Question: which of 17 crystals of two elements reaches a minimum direct gap of 0.881 eV, to within 0.080 eV? Candidates are run one after another with r2SCAN in GPAW. These calculations start from structures that were relaxed with HSE06+D3 beforehand. The candidates and their known values of mean atomic mass are listed below.

```json
[
  {"candidate": "Te2C (Pbcn)", "mean atomic mass (u)": 89.1},
  {"candidate": "GaS (P6_3/mmc)", "mean atomic mass (u)": 50.9},
  {"candidate": "MoS2 (P6_3/mmc)", "mean atomic mass (u)": 53.4},
  {"candidate": "CS2 (Cmce)", "mean atomic mass (u)": 25.4},
  {"candidate": "MoSe2 (P6_3/mmc)", "mean atomic mass (u)": 84.6},
  {"candidate": "ZrS3 (P2_1/m)", "mean atomic mass (u)": 46.9},
  {"candidate": "HfSe2 (CdI2 type)", "mean atomic mass (u)": 112.1},
  {"candidate": "SiS2 (CdI2 type)", "mean atomic mass (u)": 30.7},
  {"candidate": "GaSe (R3m)", "mean atomic mass (u)": 74.3},
  {"candidate": "InSe (R3m)", "mean atomic mass (u)": 96.9},
  {"candidate": "HgF (I4/mmm)", "mean atomic mass (u)": 109.8},
  {"candidate": "GaS (R-3m)", "mean atomic mass (u)": 50.9},
  {"candidate": "AlS (P6_3/mmc)", "mean atomic mass (u)": 29.5},
  {"candidate": "GaSe (P6_3/mmc)", "mean atomic mass (u)": 74.3},
  {"candidate": "ZrS2 (CdI2 type)", "mean atomic mass (u)": 51.8},
  {"candidate": "PtS2 (CdI2 type)", "mean atomic mass (u)": 86.4},
  {"candidate": "InSe (P-6m2)", "mean atomic mass (u)": 96.9}
]
```

Since earlier results for crystals of two elements show a higher mean atomic mass mostly going with a smaller minimum direct gap, the search follows that pattern when choosing candidates. The search begins with ZrS3, at 1.527 eV. Since that is too high, we pick GaSe (P6_3/mmc), whose mean atomic mass is higher at 74.3 u. Its result is 1.548 eV. With GaSe (P6_3/mmc), the result moved away from the target instead of toward it. The mean atomic mass isn't all that counts, so we go on with the search. Since that is too high, we pick InSe (R3m), whose mean atomic mass is higher at 96.9 u. Its result is 0.903 eV. With 0.903 eV, InSe (R3m) reaches the target. It took three runs.